# Target ionisation energy in films with (11-20) faces: candidate search

The question is which of 17 films with (11-20) faces reaches an ionisation energy of 6.012 eV within 0.100 eV. Calculations with HSE06 in VASP address one candidate at a time. Before these calculations, all structures had been relaxed with PBEsol. For each candidate, the band gap is already available from earlier calculations. Values are listed below.

\begin{tabular}{lrrr}
\hline
candidate & crystal structure & film & band gap (eV) \\
\hline
AgBiS2(11-20) & R-3m & 6.2 Å & 1.29 \\
LiNbO3(11-20) & R3c & 10.3 Å & 4.49 \\
MgHg2SeS2(11-20) & P3m1 & 6.3 Å & 2.27 \\
ZnTe(11-20) & P6\_422 & 7.8 Å & 1.34 \\
Al3AsP2(11-20) & P3m1 & 3.9 Å & 2.89 \\
ZnBe3Se2S2(11-20) & R3m & 7.2 Å & 3.55 \\
LiNbS2(11-20) & P6\_3/mmc & 8.3 Å & 0.65 \\
BaHfN2(11-20) & R3m & 9.1 Å & 1.21 \\
B3BiSbAs(11-20) & P3m1 & 7.3 Å & 0.88 \\
InTlS2(11-20) & R-3m & 7.7 Å & 1.75 \\
ZrSiC2(11-20) & R3m & 4.9 Å & 0.46 \\
HgTe(11-20) & wurtzite & 6.9 Å & 1.80 \\
GaAlAs2(11-20) & P3m1 & 10.0 Å & 1.95 \\
GaInAs2(11-20) & R3m & 6.2 Å & 0.85 \\
GaTlAsP(11-20) & R3m & 4.1 Å & 1.88 \\
LaGdO3(11-20) & – & 7 Å, La at the surface & 3.56 \\
Zn2TeSe(11-20) & P3m1 & 6.2 Å & 3.01 \\
\hline
\end{tabular}

The choice relies on earlier results for films with (11-20) faces: where the band gap is larger, the ionisation energy is mostly higher.

1. The search begins with ZnTe(11-20), which gives 4.755 eV.
2. That is too low. Next comes a crystal with a larger band gap: Al3AsP2(11-20), at 2.89 eV. It gives 6.379 eV.
3. Linear estimate: target at band gap ≈ 2.54 eV. The closest remaining candidate, MgHg2SeS2(11-20) at 2.27 eV, gives 6.182 eV.
4. From a straight line through the last two points, the target corresponds to a band gap of about 1.73 eV. InTlS2(11-20), at 1.75 eV, comes nearest among those left and yields 5.968 eV.

With a target of 6.012 eV, this crystal meets the criterion, and no further crystals are needed.